For SiGeO4 (Cmmm), we look for the strain along [100] under uniaxial stress that brings the minimum direct gap to 3.349 eV, allowing a deviation of 0.010 eV, and we do so by running LDA calculations in Quantum ESPRESSO. The calculations, however, can be carried out only at -2, -1, 0, +1 and +2 %, so any answer has to come from among these settings.

Starting at 0 %, we obtain 3.400 eV. That lies above the target. With only one run we do not yet know which way to move, so we add a run at +2 %, which yields 3.295 eV.

If we draw a straight line through the last two results, it meets the target at roughly +1.0 %. We therefore run at +1 %, the closest setting available, and obtain 3.347 eV. This meets the target of 3.349 eV within the tolerance, which brings the search to an end.